The question is which share of Ge replaced by Sn brings the bulk modulus of SiGe3O8 (C2/m) to 288.2 GPa, within 3.0 GPa. Calculations with rigid-ion Morse in LAMMPS 22 Jul 2025 answer it. Runs are possible only at 0, 33.3, 66.7 and 100 %.

At 33.3 %, the first result is 270.0 GPa. The result lies below the target. With one point, the trend is unknown. The next run, at 66.7 %, gives 246.8 GPa. A straight line through the last two results points to roughly 7 %. The next run uses 0 %, the nearest setting. It yields 286.8 GPa. This matches the target within the tolerance. The search ends here.